The question is at which biaxial strain in the (110) plane the mean nearest-neighbour distance of MgCd4Ag5 (P4/mmm) reaches 2.8526 Å, within 0.0040 Å. Calculations with PET-OMAD-S in UPET answer it. Runs could be performed at -3, -2, -1 and 0 % and at no other settings.

At −2 %, the first run yields 2.7957 Å. Since stretching a crystal usually moves its atoms apart and the present value is too low, −1 % is the natural next setting. It yields 2.8243 Å. Drawn through the last two runs, a straight line meets the target at about 0.0 %. The next run is at 0 %, the nearest setting, and gives 2.8530 Å. This falls within the tolerance, which concludes the search.